### Exercise: finding a wanted longitudinal speed of sound among crystals of space group R-3m

Problem: which of 13 crystals of space group R-3m has a longitudinal speed of sound of 3.68 km/s, within 0.10 km/s? We calculate the longitudinal speed of sound one candidate at a time, with PET-OMAD-S in UPET. The table lists the volume per atom of each candidate. These values come from earlier calculations.

```
candidate  volume per atom (Å³)
ScGaIn2N4                  11.4
YInN2                      13.4
Sc4AlN5                    10.6
HfVN2                      10.0
Ir                         14.0
RbYS2                      26.4
Ge4TeS3                    20.6
HfTiGe2                    18.0
MgPb3S4                    23.6
Lu2YB6                     11.2
Zn4C3                      12.0
Ge3Sn3N8                   11.6
ZrMoN2                     10.7
```

We can use a trend found in earlier results for crystals of space group R-3m. In these crystals, the longitudinal speed of sound is mostly lower where the volume per atom is larger. That guides our choice. The search begins with Ir, which gives 5.34 km/s. This is too high. So we choose a crystal with a larger volume per atom: Ge4TeS3, with 20.6 Å³. It gives 4.66 km/s. The result exceeds the target. The next candidate should have a larger volume per atom. We take MgPb3S4, whose volume per atom is 23.6 Å³, and obtain 3.69 km/s. That is close enough to 3.68 km/s. This crystal is our answer.